The question was at which pressure the maximum zone-centre phonon frequency without LO shift of Al2GaSb2As (Imm2) came to 388 cm⁻¹, within 2 cm⁻¹. This was answered by PBEsol calculations in VASP. Only the settings 0, 1.5, 3, 4.5 and 6 GPa were available for runs.

The series began at 0 GPa, with a result of 347 cm⁻¹. The first run had used a setting at one end of the range, and its result was too low. Only settings on one side were left, so 3 GPa came next. It gave 369 cm⁻¹. From a straight line through the last two points, the target lay at about 5.6 GPa. At 6 GPa, the nearest available setting, the result was 389 cm⁻¹. That met the target within the tolerance. The search was closed after three runs.

Each run described above is listed here in the order it was done.

```
pressure (GPa)  max. phonon at Γ, no LO shift (cm⁻¹)
0                                                347
3                                                369
6                                                389
```